## A search through crystals that contain indium for a given minimum direct gap

Which of 10 crystals that contain indium has a minimum direct gap of 2.50 eV, within 0.10 eV? To find out, the minimum direct gap is calculated with HISS in the unnamed plane-wave code, one candidate at a time. Earlier calculations already provide the mean nearest-neighbour distance of each candidate, listed in the table below.

| candidate | mean nearest-neighbour distance (Å) |
|---|---|
| ScIn3N4 (P-43m) | 2.114 |
| MgGaInO4 (R3m) | 1.972 |
| Al2GaIn2As5 (R3m) | 2.478 |
| Al2GaIn2N5 (R3m) | 1.934 |
| Al3InP4 (Pmm2) | 2.380 |
| AlIn3N4 (P-43m) | 1.996 |
| Al3InN4 (Pmm2) | 1.909 |
| AgInTe2 (I-42d) | 2.795 |
| InCuTe2 (I-42d) | 2.654 |
| AlInAu2O4 (R-3m) | 2.038 |

The choice is guided by a trend seen in earlier results for crystals that contain indium: those with a larger mean nearest-neighbour distance mostly have a smaller minimum direct gap.

First in line is InCuTe2, with a calculated minimum direct gap of 1.48 eV. Being too low, the result points towards a smaller mean nearest-neighbour distance, so Al2GaIn2As5 is tried next. Its mean nearest-neighbour distance is 2.478 Å, and it yields 1.42 eV. Contrary to the rule of thumb, Al2GaIn2As5 lands further from the target, a reminder that the mean nearest-neighbour distance does not tell the whole story. The search continues from here. Since the value is below the target, the search moves to a crystal with a smaller mean nearest-neighbour distance, namely ScIn3N4 (2.114 Å), which gives 2.77 eV. That is too high, so the next candidate should have a larger mean nearest-neighbour distance: Al3InP4, with 2.380 Å. It gives 2.49 eV. This is within the tolerance of the target value, so this crystal is the answer.